Pressure and the lattice parameter a of MoSnSe4 (P-3m1)

The target is a lattice parameter a of 3.4990 Å for MoSnSe4 (P-3m1), within 0.0030 Å. To find the pressure that gives it, runs with PBE+D3(BJ) in VASP were made. Calculations can only be run at 0, 1, 2 and 3 GPa.

With the first setting, 0 GPa, the value is 3.5061 Å.

So far the value is too high. Since pressure usually shortens the lattice parameters, the next setting lies on the side that corrects this, and 1 GPa gives 3.4910 Å.

No setting reaches the target. The results for the neighbouring settings 0 GPa and 1 GPa lie on either side of 3.4990 Å, but neither is within the tolerance. Closest is 0 GPa, at 3.5061 Å. A straight line between the two results crosses 3.4990 Å at about 0.5 GPa.